**Ru (hcp): product of resistivity and mean free path against pressure**

Which pressure gives Ru (hcp) a product of resistivity and mean free path of 4.505 ×10⁻¹⁶ Ω m², to within 0.008 ×10⁻¹⁶ Ω m²? Calculations with PBE in Quantum ESPRESSO 7.5 are used to find out. Consider only 0, 4, 8 and 16 GPa, since runs at any other setting are not possible here.

At 0 GPa, the calculation yields 4.662 ×10⁻¹⁶ Ω m². The first value is too high, and it was obtained at an end of the range. Only one direction is left. Setting 8 GPa gives 4.582 ×10⁻¹⁶ Ω m². A straight line through the last two runs reaches the target at about 15.7 GPa. The nearest available setting is 16 GPa, which gives 4.509 ×10⁻¹⁶ Ω m². The value is accepted. In total, three runs were made.